The question addressed was which of 14 crystals that contain nitrogen attains a mean nearest-neighbour distance of 2.2010 Å, within 0.0200 Å. The mean nearest-neighbour distance was calculated successively for single candidates, using PBEsol with VASP 6.6.1. Known values of the mean atomic mass for the candidates are listed as follows.

| candidate | structure | mean atomic mass (u) |
|---|---|---|
| Sc2AlInN4 | C2/m | 35.97 |
| CdSiN2 | P3m1 | 42.13 |
| Y3GaN4 | P3m1 | 49.06 |
| Zn3N2O8 | P2_1/c | 27.09 |
| Al3InAs3N | Cm | 54.32 |
| BaSnC2S2N2Cl2 | Pm | 44.31 |
| Ti7C2N5 | C2/m | 30.65 |
| YScGa2N4 | P-42m | 41.17 |
| Al4In2As3N3 | Cm | 50.36 |
| AlB6P3N4 | Cm | 17.20 |
| YGaInN3 | Imm2 | 52.58 |
| Hf5InN6 | C2/m | 90.94 |
| YSc2AlN4 | C2/m | 32.73 |
| Ga2B3N5 | Cm | 24.19 |

Earlier results for crystals that contain nitrogen show that those with a higher mean atomic mass mostly have a larger mean nearest-neighbour distance. This is used to guide the choice of candidates.

The first candidate was Sc2AlInN4, for which a mean nearest-neighbour distance of 2.1581 Å was obtained.

The value falls short of the target. Accordingly, YScGa2N4, whose mean atomic mass is higher at 41.17 u, was calculated next and yielded 2.0355 Å.

Against expectation, the value for YScGa2N4 lies further from the target. Evidently the mean atomic mass does not determine the outcome alone. The search was continued. Since the last result was too low, a candidate with a higher mean atomic mass was taken. For YGaInN3 (52.58 u), 2.2053 Å was obtained.

This crystal meets the tolerance and is recorded as the result of the search, which required three runs.